Here is a search problem. Which of these 14 crystals of space group P3m1 has a minimum direct gap of 1.0 eV to within 0.1 eV? We answer it with FLEUR at the LDA level, one candidate after another. The structures used here were relaxed beforehand with PBE.

Each candidate's mean atomic mass is known in advance and listed here.

```
candidate	mean atomic mass (u)
InBN2	38
GaAlAs2	62
Li3LaSbP	52
Mg2SeS	40
Mg2Cd2TeSe3	80
ZnCd2S3	64
Mg3Te2Se	68
LiYTeO	60
MgCd2TeSe2	89
LaAlO3	43
LuScO3	54
ZnCdSeS	72
AlBPN	21
YAl3N4	28
```

Earlier results for crystals of space group P3m1 show that those with a higher mean atomic mass mostly have a smaller minimum direct gap. We use this to guide the choice.

Our first calculation is for LaAlO3, and it gives a minimum direct gap of 2.4 eV. That's above the target. Next is ZnCdSeS, whose mean atomic mass is higher at 72 u, and it gives 0.5 eV. Drawing a straight line through the last two points, we expect the target near a mean atomic mass of 64 u. The closest candidate left is ZnCd2S3, at 64 u. Its result is 0.9 eV. The result is close enough, so the search can stop here with this crystal.